Tuning the density of MgRh (CsCl type) by share of Rh replaced by Au

The aim is to find the share of Rh replaced by Au at which the density of MgRh (CsCl type) reaches 7.418 g/cm³, within 0.200 g/cm³. Calculations with LDA in GPAW answer this. Runs were possible only at the settings 0, 25, 50, 75 and 100 %.

A first calculation at 75 % returns 10.261 g/cm³. The value exceeds the target. A second run at 100 % is needed to find the direction. It yields 10.988 g/cm³. The result moved away from the target. We switch to 50 %, on the opposite side. This gives 9.483 g/cm³. Moving further in the same direction, we run at 25 %. It returns 8.523 g/cm³. The direction was right, but the step was too small. A run at 0 % goes further and yields 7.414 g/cm³. This value meets the target of 7.418 g/cm³ within the tolerance. The search is complete.

The runs described above are summarised here in the order in which they were performed.

| share replaced (%) | density (g/cm³) |
|---|---|
| 75 | 10.261 |
| 100 | 10.988 |
| 50 | 9.483 |
| 25 | 8.523 |
| 0 | 7.414 |